Calculations with VASP 6.6.1 at the PBEsol level are used to find the biaxial strain in the (110) plane at which TaCu3S4 (P-43m) has an in-plane stress of −2.173 GPa ± 0.300 GPa. The permitted settings are -3, -1.5, +1.5 and +3 %. No other values can be requested.

Run 1: +1.5 %, result 1.251 GPa. −3 % is chosen next. The value so far is too high, and more stretching needs more tensile stress. The run with −3 % gives −2.896 GPa. The target falls between the values obtained at −3 % and +1.5 %, so the next run is at −1.5 %. Result: −1.381 GPa. No setting reaches the target. −3 % and −1.5 % are neighbouring settings whose results bracket −2.173 GPa, but neither lies within the tolerance. The closest is −3 %, with −2.896 GPa. Linear interpolation between the two results reaches −2.173 GPa at about −2.3 %.